# A search for a target density of SrSb2O6 (P-31m) by adjusting the biaxial strain in the (0001) plane

For SrSb2O6 (P-31m), the biaxial strain in the (0001) plane is varied until the density reaches 5.183 g/cm³ within 0.010 g/cm³, with each run calculated by RPBE in SIESTA. The choice is limited to -3.6, -2.4, -1.2 and 0 %, because runs were possible only at these settings.

At -2.4 %, the first calculation gives 5.117 g/cm³.

Up to this point the value was too low. It is known that stretching a crystal usually lowers its density, so the search moved to -3.6 % and obtained 5.189 g/cm³. The result lies close enough to 5.183 g/cm³ to count as a match, and the search stopped here.